## Screening crystals that contain oxygen for a target band gap

The question here is which of 11 crystals that contain oxygen has a band gap of 0.43 eV, within 0.10 eV, where the band gap is calculated with SCAN in GPAW one candidate at a time. The crystal structures used here had been relaxed beforehand with PBE.

Below, each candidate is shown with its mean atomic mass, known beforehand.

```
candidate,mean atomic mass (u)
NaMnO2 (C2/m),27.48
SiO2 (P3_221),20.03
BaTiO3 (cubic perovskite),46.64
V2Zn2O7 (C2/m),31.33
Li2TaNbO6 (C2),38.37
LaGa3B4O12 (R32),29.17
Na7LiO4 (P-43m),19.32
WMoO6 (P4mm),46.97
HfGeO4 (P-4m2),52.52
BaSrTi2O6 (Fm-3m),41.67
ScAlGaInO6 (R3),35.25
```

For crystals that contain oxygen, earlier results suggest that the mean atomic mass and the band gap mostly move in opposite directions, so those with a higher mean atomic mass tend to have a smaller band gap. This guides the choice.

For Li2TaNbO6, the first candidate, the calculation yields 4.30 eV. Because the result is too high, we choose WMoO6 next, whose mean atomic mass of 46.97 u is higher. Its value is 0.48 eV. This crystal therefore fulfils the search, which ends after two runs.